## On the dependence of the volume per atom of GaInSeS (P3m1) on biaxial strain in the (0001) plane

The aim is to find, by calculation with MACE-MPA-0+D3(BJ) in MACE, the biaxial strain in the (0001) plane for which the volume per atom of GaInSeS (P3m1) equals 26.96 Å³ within 0.08 Å³. Calculations are available at 0, +1.2, +2.4 and +3.6 % and at no other settings.

Starting at 0 % gives a value of 25.91 Å³.

The value so far is too low. Since stretching a crystal usually gives it more volume, the next setting is +2.4 %, which gives 26.92 Å³. The target of 26.96 Å³ is thereby met within the tolerance, after two runs in all.